The question for ZnSe (zinc blende) is at which biaxial strain in the plane normal to [001] its shortest interatomic distance reaches 2.463 Å, within 0.001 Å. We answer it with r2SCAN calculations in the unnamed code. The choice is restricted to the settings we can actually run, which are 0, +1.5, +2.5 and +3 %.

First up is 0 %, giving 2.453 Å. So far the result is too low. We know that stretching a crystal usually moves its atoms apart, so that points to +2.5 % as the next setting. It gives 2.470 Å. A linear estimate from the last two points puts the target near +1.47 %, so we run the closest setting, +1.5 %, and get 2.463 Å. That result is within the tolerance, which wraps up the search after three runs.